### The biaxial strain in the (001) plane needed for a given strain normal to the plane of TaNbP2 (Pc)

Here I looked for the biaxial strain in the (001) plane that gives TaNbP2 (Pc) a strain normal to the plane of -1.563 %, allowing a deviation of 0.300 %. All runs used PBEsol in VASP 6.6.1. Since the calculations can only be done at -3, -1.5, +1.5 and +3 %, the question really comes down to which of these settings gets closest.

The first run, at -1.5 %, gives 1.426 %.

The current result is too high, and a crystal that is stretched in a plane usually gets thinner across it. Putting those two together, the next setting to try was +1.5 %. It gave -1.407 %.

That is within the tolerance, so the search stops here.